This part looks for the share of Ba replaced by Sc that gives BaSi2 (CdI2 type) a lattice parameter c of 5.12 Å, within 0.01 Å. All runs use HISS in the unnamed code. We can only run the calculation at 0, 11.11, 16.67 and 25 %.

To begin with, we calculate at 11.11 % and get 5.28 Å. The result is too high, and with just one run the direction is unclear. We therefore try 0 %, which gives 5.40 Å. From a straight line through the two latest points, the target should lie near 25.9 %. At 25 %, the nearest available setting, we get 5.12 Å. This is close enough to the target of 5.12 Å, and the search ends after three runs.